Finding the pressure that gives HgCdTe2 (P-4m2) the wanted lattice parameter a

The task is to find the pressure at which the lattice parameter a of HgCdTe2 (P-4m2) reaches 4.5159 Å, within 0.0060 Å. We answer this with PBEsol calculations in VASP. The available settings are 0, 1, 2, 3 and 4 GPa. Nothing in between can be computed.

The first run, at 0 GPa, gives 4.6039 Å.

We know that pressure usually shortens the lattice parameters. With the current value too high, that points towards 2 GPa, and the run there gives 4.5397 Å.

The linear estimate from the last two runs is about 2.7 GPa. At 3 GPa, the nearest available setting, we get 4.5125 Å.

That is close enough to 4.5159 Å, and the search ends after three runs.